Screening crystals of space group R3 for formation energy

Which of 11 crystals of space group R3 has a formation energy of -0.584 eV/atom, within 0.090 eV/atom? Candidates are calculated one after another with PBEsol in GPAW. Below, the candidates appear with their mean atomic mass, which is known in advance.

| candidate | mean atomic mass (u) |
|---|---|
| Os4GeSn3 | 148.7 |
| TiIn3O6 | 48.8 |
| Zn2CdO3 | 48.5 |
| Mg4SiGe3Se12 | 64.5 |
| TiV2RuO6 | 34.7 |
| In8AsN7 | 68.2 |
| Ta3MoSe6 | 111.3 |
| AlFeBi2Se6 | 97.5 |
| AlFeBi2O6 | 59.7 |
| NbMn2NiO6 | 35.7 |
| AlFeBi2S6 | 69.3 |

Within crystals of space group R3, earlier results link a higher mean atomic mass to a higher formation energy in most cases, which guides the choice of candidates. TiV2RuO6 comes first. Its formation energy is -2.136 eV/atom. With the result too low, AlFeBi2Se6 is chosen for its higher mean atomic mass of 97.5 u. It returns -0.312 eV/atom. Since the result exceeds the target, AlFeBi2S6 follows, its mean atomic mass being lower at 69.3 u. The result is -0.453 eV/atom. From a linear estimate the target lies near a mean atomic mass of 43.1 u. Among the candidates left, Zn2CdO3 at 48.5 u is closest. It returns -1.283 eV/atom. Linear estimate: a mean atomic mass near 66.0 u. The closest remaining candidate is Mg4SiGe3Se12, at 64.5 u, with a result of -0.531 eV/atom. That value meets the target of -0.584 eV/atom, so this crystal is the one looked for.